## Determination of the thickness of a film with (100) faces at which ZrSiO4 (I-4m2) attains a target band gap

The question addressed was at which thickness of a film with (100) faces the band gap of ZrSiO4 (I-4m2) attains 3.189 eV, within 0.010 eV. It was answered by PBEsol calculations performed with Quantum ESPRESSO. Only the settings 3.7, 5.6, 7.4 and 9.3 Å can be used for the runs.

The first run, at 3.7 Å, gave 3.786 eV. A value above the target was obtained in the first run, which used a setting at one end of the range. The search is therefore continued on the one remaining side, with 7.4 Å. The result is 3.195 eV. The target of 3.189 eV is thus met within the tolerance, and the search is ended after two runs.